A wanted formation energy sought among crystals of four elements

Calculations with r2SCAN in the unnamed plane-wave code are made for one candidate at a time, to find which of 11 crystals of four elements has a formation energy of -0.5567 eV/atom within 0.0500 eV/atom. For every candidate, the mean atomic mass is already available, as listed below.

```
candidate     structure  mean atomic mass (u)
Ga3InTe2S4           Cm                 70.74
SiGeSn2O8            C2                 38.84
ZrCoBC           P4/nmm                 43.24
CaCdGeP2         P6_3mc                 57.41
Y4GaAgHg2          R-3m                116.80
HfTi2MoN4          P4mm                 53.28
NbPb2BiO6          Amm2                 81.23
Si2GeSnO8            C2                 31.29
Cs3La3Si2Br4         Cc                 99.27
SrTaNiAs2         I-4m2                 95.42
MgZn4S3O2          Imm2                 41.40
```

For crystals of four elements, a higher mean atomic mass has mostly been found together with a higher formation energy. The next candidate is chosen on this basis. For Cs3La3Si2Br4, taken first, the formation energy is found to be -1.3218 eV/atom. This is too low, so a crystal with a higher mean atomic mass is taken next: Y4GaAgHg2, with 116.80 u. It gives -0.5535 eV/atom. With this result, the search is concluded. This crystal meets the target.